## The maximum zone-centre phonon frequency without LO shift across crystals of four elements and the search for a target value

Which of 12 crystals of four elements reaches a maximum zone-centre phonon frequency without LO shift of 645.83 cm⁻¹ within 20.00 cm⁻¹? We answer this by calculating each candidate in turn with PET-OMAD-S in UPET 0.3.1.

From earlier calculations, the bulk modulus of each candidate is known:

| candidate | structure | bulk modulus (GPa) |
|---|---|---|
| NaMg2AlTe4 | I-42m | 30.63 |
| GaCdPd10As2 | Pmmm | 164.11 |
| Sc6InB2Sb | P4/mmm | 81.52 |
| GaCd2AgSe4 | I-42m | 53.28 |
| Ti5Mo2C3N4 | Imm2 | 277.97 |
| Li2TaNbO6 | R-3 | 139.96 |
| HfW2Mo3N6 | P-3m1 | 334.60 |
| Al2In2Sb3P | P3m1 | 50.87 |
| NaTlSb2S4 | C2/m | 38.12 |
| ScAlIn2N4 | Cmmm | 199.03 |
| Al2GaIn3N6 | P3m1 | 155.69 |
| In7Sb3As3P | Imm2 | 47.90 |

The choice follows a trend in earlier results for crystals of four elements: a higher bulk modulus usually comes with a higher maximum zone-centre phonon frequency without LO shift. For In7Sb3As3P, the first candidate, we obtain a maximum zone-centre phonon frequency without LO shift of 281.83 cm⁻¹. The result falls short of the target. We therefore pick ScAlIn2N4, whose bulk modulus is higher at 199.03 GPa, and obtain 635.76 cm⁻¹. This crystal is the one the search looks for, so it ends here.